Density of states near the Fermi level of crystals that contain iron: search for a target value

Which of 10 crystals that contain iron has a density of states near the Fermi level of 0.839 states/eV per atom, within 0.020 states/eV per atom? The density of states near the Fermi level is calculated with PBEsol in SIESTA, one candidate at a time.

The candidates and their known mean atomic masses are:

| candidate | mean atomic mass (u) |
|---|---|
| Fe2Ni2PdPt3 (Cmmm) | 115 |
| FeNi (Pmmn) | 57 |
| FeNi4 (C2/m) | 58 |
| Fe4Co5Ni (Cmmm) | 58 |
| FeCo2Ni (Pmm2) | 58 |
| Ba2MnFeO6 (P4/mmm) | 48 |
| FeCo2Pt4 (R-3m) | 136 |
| Li2Fe2AsP (P4mm) | 39 |
| FeCo2Pd (I4/mmm) | 70 |
| FeRuSb2O6 (C2/m) | 50 |

Among crystals that contain iron, a higher mean atomic mass has mostly gone with a higher density of states near the Fermi level in earlier results. The search uses this to pick the next candidate.

A first calculation for FeCo2Pt4 yields 0.967 states/eV per atom. Too high, so the search moves to a lower mean atomic mass. Fe2Ni2PdPt3, with 115 u, gives 0.828 states/eV per atom. This is the crystal sought. The search took two runs.